In this part we want to find the pressure at which the minimum direct gap of Cs2TiCl6 (Fm-3m) reaches 2.187 eV, within 0.007 eV. To answer this we ran calculations with PBEsol in Quantum ESPRESSO 7.5. The runs were limited to 0, 1.5, 3, 4.5 and 6 GPa, so no other settings were available to us.

The first run, at 0 GPa, gives 2.270 eV.

The value from the first run, at the extreme setting, was too high. With only one direction left to go, we moved on to 3 GPa. This run gave 2.186 eV.

We stopped here, since this result is within the tolerance. In total the search took two runs.

Between the runs we made, exactly 2.187 eV should be reached near 2.96 GPa.